Using SIESTA 5.4.2 with vdW-DF-C09, formation energy is calculated candidate by candidate to find which of 8 crystals of space group P-6m2 that contain selenium reaches −0.69 eV/atom within 0.02 eV/atom. The table below lists the volume per atom of each candidate, known from earlier calculations.

```
candidate  volume per atom (Å³)
CdGeTeSe                   34.1
TiWTe2Se2                  22.8
In2SeS                     27.8
CdPbTeSe                   37.5
WMoTe2Se2                  22.4
CdSnTeSe                   35.6
TaNbW2Se8                  20.8
VWTe2Se2                   22.2
```

Among crystals of space group P-6m2 that contain selenium, a larger volume per atom has mostly gone with a higher formation energy in earlier results. The choice of candidates follows this trend.

For WMoTe2Se2, the first candidate, the calculated formation energy is −0.37 eV/atom.

Next is TaNbW2Se8, whose volume per atom of 20.8 Å³ is smaller. Its result is −0.70 eV/atom.

This identifies the crystal sought, which concludes the search.